# Finding the share of Cd replaced by Mg at which CdPbO2 (P4mm) has a given lattice parameter a

Find the share of Cd replaced by Mg for which the lattice parameter a of CdPbO2 (P4mm) equals 4.045 Å, within 0.010 Å. The calculations use rVV10 and run in the unnamed plane-wave code. A calculation is possible at 0, 33.3, 50, 83.3 and 100 %, but at no other setting.

We start at 100 %. The result is 4.023 Å. The first run used a setting at one end of the range, and its value is too low. Only settings on one side remain. The next run uses 83.3 %. It gives 4.071 Å. The answer is that no available setting works. The target 4.045 Å lies between the results of the neighbours 83.3 % and 100 %, and both are outside the tolerance. The closest is 100 %, giving 4.023 Å. A straight line through the two results reaches the target near 92 %.